## Search over strain along [001] under uniaxial stress for a set density in Mo4TeSe7 (Cm)

This search looks for the strain along [001] under uniaxial stress giving Mo4TeSe7 (Cm) a density of 7.016 g/cm³, with a tolerance of 0.006 g/cm³. Each run is an r2SCAN+D3(BJ) calculation in VASP. Runs can only be done at -1, 0, +1 and +2 %. Nothing in between is available.

We begin at 0 %, which gives 6.980 g/cm³.

-1 % was chosen next because stretching a crystal usually lowers its density and the last value was too low. It comes out at 7.020 g/cm³.

That is near enough to 7.016 g/cm³. Search finished after two runs.

For the record, interpolation gives about -0.90 % as the setting for exactly 7.016 g/cm³.